**Which of the films that contain selenium has the electron affinity we need**

The question for this entry: which of 13 films that contain selenium has an electron affinity of 3.45 eV, within 0.07 eV? We calculate the electron affinity with PBE in VASP 6.6.1, one candidate at a time. The crystal structures were relaxed beforehand with PBEsol, not with the method used for these values. For each candidate, the band gap is known from earlier calculations and is given in the following table.

| candidate | crystal structure | film | band gap (eV) |
|---|---|---|---|
| Pb5TeSeS3(11-20) | R3m | 4.3 Å | 1.55 |
| GaInTl2Se4(110) | P2/m | 17.0 Å | 0.27 |
| ZrHfSe4(100) | I-4m2 | 7.9 Å | 0.42 |
| Pb5SeS4(11-20) | R-3m | 8.4 Å | 1.24 |
| SnSeS(110) | Imma | 8.0 Å | 0.73 |
| Pb2SeS(11-20) | R-3m | 8.5 Å | 1.18 |
| Na3SbSe4(001) | I-43m | 7.4 Å | 1.64 |
| GeSnTeSe(11-20) | R3m | 8.3 Å | 0.60 |
| PbSe(110) | rock salt | 17.5 Å | 0.68 |
| Sb4Te3Se3(110) | P-1 | 7.0 Å | 0.68 |
| Rb2Se3(110) | Cmc2_1 | 18.7 Å | 0.85 |
| SnPb2TeSe2(010) | Imm2 | 12.4 Å | 0.70 |
| Zr2SeO3(100) | – | 10 Å, Se at the surface | 0.69 |

A useful guide for films that contain selenium: in earlier results, a larger band gap mostly came with a smaller electron affinity. We choose candidates with this in mind.

We start with ZrHfSe4(100), which gives 4.98 eV.

Too high. The next candidate is Pb2SeS(11-20), with a larger band gap of 1.18 eV, and it gives 3.41 eV.

The result lies within the tolerance, so this crystal is the one we wanted.